### A hunt through films with (11-20) faces for a target surface energy

Which of 8 films with (11-20) faces has a surface energy of 1.374 J/m², within 0.030 J/m²? To find out, we calculate the surface energy with PBEsol in the unnamed code, one candidate at a time.

Previous calculations provide a starting point: the mean nearest-neighbour distance of each candidate, shown here.

| candidate | crystal structure | film | mean nearest-neighbour distance (Å) |
|---|---|---|---|
| La2O3(11-20) | P-3m1 | 5.9 Å | 2.293 |
| Al4PN3(11-20) | P3m1 | 4.9 Å | 1.896 |
| GaInSbAs(11-20) | P3m1 | 6.4 Å | 2.533 |
| SnPb4Se5(11-20) | R-3m | 6.4 Å | 2.811 |
| Mg2Zn3S5(11-20) | R3m | 5.8 Å | 2.302 |
| AlCu(11-20) | R-3m | 5.5 Å | 2.470 |
| In4CdSb4S(11-20) | R3m | 6.8 Å | 2.714 |
| CoCu2Ag(11-20) | P3m1 | 7.8 Å | 2.434 |

Previous results give us a rule of thumb for films with (11-20) faces. When their mean nearest-neighbour distance is larger, their surface energy is mostly lower, and this guides the choice.

First up is CoCu2Ag(11-20), and its surface energy is 1.486 J/m². The result is above the target, so we turn to a crystal with a larger mean nearest-neighbour distance, namely AlCu(11-20) (2.470 Å), which gives 1.364 J/m². That settles it: this crystal is the one we were after.